**Choosing among crystals that contain selenium by minimum direct gap**

Which of 12 crystals that contain selenium has a minimum direct gap of 2.17 eV, to within 0.07 eV? The minimum direct gap is calculated for one candidate at a time, with PBEsol+D3 in GPAW 26.7.0. Before these calculations, all structures were relaxed using PBEsol. The mean atomic mass needs no calculation, as it is known for all candidates. It is shown in the table below.

```
candidate,structure,mean atomic mass (u)
MgCdSe2,P3m1,73.7
LiGaSe2,I-42d,58.7
CdSe4S,Pmn2_1,76.7
Bi2SeO2,I4/mmm,105.8
MgZnSe2,P-4m2,61.9
Zn4TeSe3,P3m1,78.3
InSe,Pnnm,96.9
MgHgSe2,P-4m2,95.7
Sn4Se3S5,Cm,72.7
Na6SeS2,I4/mmm,31.2
MgIn2Se2S2,C2,68.0
Al2GaInSe6,Pm,71.2
```

For crystals that contain selenium, previous calculations suggest that as the mean atomic mass rises, the minimum direct gap tends to fall. We choose the next candidate on that basis.

1. For MgIn2Se2S2, the first candidate, the calculated minimum direct gap is 1.48 eV.
2. To bring the value up, we pick a crystal with a lower mean atomic mass: LiGaSe2, at 58.7 u. This gives 2.15 eV.

As this falls within the tolerance, the search ends with this crystal, after two runs in total.